Here's the question: at which biaxial strain in the (001) plane does the volume per atom of Ta4Ru2N3 (C2/m) reach 12.433 Å³, to within 0.010 Å³? We answer it with PBEsol calculations in VASP. Our options for the calculation are -0.75, 0, +0.75 and +1.5 %. Any answer has to be one of these.

The first run, at 0 %, gives 12.521 Å³. Here is the reasoning. The value is too high, and stretching a crystal usually gives it more volume. Following that, we pick −0.75 % and get 12.439 Å³. So we are within the tolerance of the target and can stop here.